We search 14 crystals that contain selenium for one with an electronic permittivity of 2.4, within 0.1, computing candidates one by one with r2SCAN in the unnamed plane-wave code.

Below, each candidate is listed with its band gap from earlier calculations.

```
candidate     structure  band gap (eV)
Be4CdSe2S3          R3m          2.579
Ge2Se3S              C2          2.118
Li2YSbSe4          P2/m          1.371
LiInSe2           I-42d          2.120
Zn8Se3S5           P3m1          2.037
Mg2GaAgSe4        I-42m          2.000
BeSe        zinc blende          3.125
Zn2CdSe2S          P3m1          1.681
ZnAlGaSe4           I-4          2.545
K2Ag2GeSe4         Fddd          1.552
K3NaSe2O8         P-3m1          4.704
Al2TeSe4           I4/m          1.714
LiGaSe2           I-42d          2.703
Mg4Te3Se             Pm          2.706
```

For crystals that contain selenium, earlier results mostly pair a larger band gap with a lower electronic permittivity. Candidates are picked with this in mind.

We start with K2Ag2GeSe4, which gives 5.6. Too high. Moving to a larger band gap, we try BeSe (3.125 eV) and get 5.6. The value lies above the target. Next is K3NaSe2O8, whose band gap of 4.704 eV is larger, and it gives 2.4. This crystal is the one sought, so the search ends after three runs.